Our task is to find the strain along [001] under uniaxial stress at which YZrHf2 (Pmm2) has a volume per atom of 24.804 Å³, within 0.020 Å³. We shall do this by running r2SCAN calculations in the unnamed code. We are limited to a fixed set of settings here, namely 0, +1.2, +2.4 and +3.6 %, so no other values can be chosen.

Our first calculation is at 0 %. The result is 24.648 Å³. So far the value is too low. Since stretching a crystal usually gives it more volume, the next setting to try is +2.4 %, which gives 24.955 Å³.

If we draw a straight line through the last two results, it meets the target at roughly +1.2 %. We therefore run at +1.2 %, the closest available setting, and get 24.802 Å³. This is within the tolerance, so the search ends here.